The task was to determine the share of Hf replaced by Zr that brings the density of HfO2 (P4_2/nmc) to 7.2 g/cm³ within 0.2 g/cm³. I used r2SCAN in VASP 6.6.1 for this. As it stands, we can compute results at 0, 25, 50, 75 and 100 % and at no other settings.

The first run, at 25 %, gave 9.5 g/cm³. Since the value was too high and the direction was not yet known, I made a second run at 0 %, obtaining 10.7 g/cm³. A linear estimate from the last two runs places the target at about 73 %. I ran the nearest available setting, 75 %, and obtained 7.2 g/cm³. With this result the target is met within the tolerance, after three runs.